The biaxial strain in the (0001) plane that brings Ta4VWC6 (P3m1) to the wanted volume per atom

I search for the biaxial strain in the (0001) plane that gives Ta4VWC6 (P3m1) a volume per atom of 10.35 Å³, within 0.02 Å³. The runs use PET-MAD-S 1.6 in UPET 0.3.1. Keep in mind that the setup allows -3.6, -2.4, -1.2 and 0 % and nothing else.

The first result, at -3.6 %, is 10.22 Å³. The value so far is too low. Since stretching a crystal usually gives it more volume, I move to -1.2 %, which gives 10.49 Å³.

A straight line through the last two results points to about -2.4 %. I run -2.4 %, the closest setting available, and it gives 10.36 Å³. That result is close enough to 10.35 Å³, and the search ends after three runs.